The aim is a maximum zone-centre phonon frequency without LO shift of 778.6 cm⁻¹, within 10.0 cm⁻¹, among 9 crystals that contain titanium. Each candidate gets its own SevenNet-l3i5 calculation in SevenNet 0.13.0.

Known mean atomic mass for all candidates:

| candidate | mean atomic mass (u) |
|---|---|
| Sr2HfTiN4 (C2/m) | 57.2 |
| Ti3Ru5 (Im-3m) | 81.1 |
| TiNbCo4 (F-43m) | 62.8 |
| Ti4P2C (P-62m) | 37.9 |
| Ba3HfTi2O9 (Pmm2) | 55.3 |
| Ti2WN3 (Immm) | 53.6 |
| HfTiTa2N4 (P2/m) | 80.5 |
| Ti3NbO8 (C222) | 30.4 |
| HfTiSn2O6 (Pmm2) | 56.0 |

Guiding the choice: in earlier results for crystals that contain titanium, those with a higher mean atomic mass mostly had a lower maximum zone-centre phonon frequency without LO shift. For HfTiTa2N4, the first candidate, the calculated maximum zone-centre phonon frequency without LO shift is 535.7 cm⁻¹. The result lies below the target, so the search moves to a lower mean atomic mass. HfTiSn2O6, at 56.0 u, gives 771.8 cm⁻¹. This is the crystal we were looking for, so the search stops here.